Screening crystals of space group Cmm2 for a given density

Which of 10 crystals of space group Cmm2 has a density of 8.097 g/cm³, within 0.200 g/cm³? The density is calculated with PBE in GPAW 26.7.0, one candidate at a time. The mean atomic mass of each candidate is already known and is listed below.

```
candidate,mean atomic mass (u)
TaAg3Te2S2,103.0
ZrHfTi2S8,51.8
Zr3HfNb2Zn6,85.9
Si3Ge2C3,33.2
Zr2HfTiO8,44.7
TaCuAg2Te2S2,97.4
TiTaW2,149.1
CdHg3Te2S2,129.2
Si7Ge,33.7
Si2GeSnO8,31.3
```

To choose among the candidates, we use what earlier results show for crystals of space group Cmm2: a higher mean atomic mass mostly comes with a higher density.

The first candidate is Si3Ge2C3, with a density of 4.044 g/cm³. The result is too low. We move to a crystal with a higher mean atomic mass, Zr3HfNb2Zn6 (85.9 u), which gives 8.015 g/cm³. This crystal is the one that was looked for, so the search stops here.